# Locating a target minimum direct gap for Zn4SeS3 (P3m1) by scanning the biaxial strain in the (11-20) plane

At which biaxial strain in the (11-20) plane does Zn4SeS3 (P3m1) attain a minimum direct gap of 1.295 eV, within 0.010 eV? LDA calculations in PySCF 2.15.1 address this. Before the present calculations, each structure was relaxed with PBEsol. We considered exclusively the values 0, +0.5, +1 and +1.5 %.

The first run, at 0 %, gives 1.366 eV. Here the first setting, taken from one end of the range, gave too high a result. Consequently, the search moves to +1 %, which gives 1.225 eV. Next comes +0.5 %, the setting closest to the linear estimate of about +0.50 %. It gives 1.296 eV. Agreement with the target of 1.295 eV is within the tolerance, which concludes the search after three runs.